Finding the share of As replaced by P that gives LiZnAs (half-Heusler) a chosen transverse speed of sound

Which share of As replaced by P gives LiZnAs (half-Heusler) a transverse speed of sound of 3.318 km/s, within 0.040 km/s? We find out by calculation with PET-OMAD-S in UPET 0.3.1. Only the settings 0, 25, 50, 75 and 100 % are open to us.

The search starts at 25 %, which gives 3.103 km/s.

We are below the target. To learn the direction, a second run is needed. At 50 % it gives 3.301 km/s.

That result is close enough to the target of 3.318 km/s. The search stops here.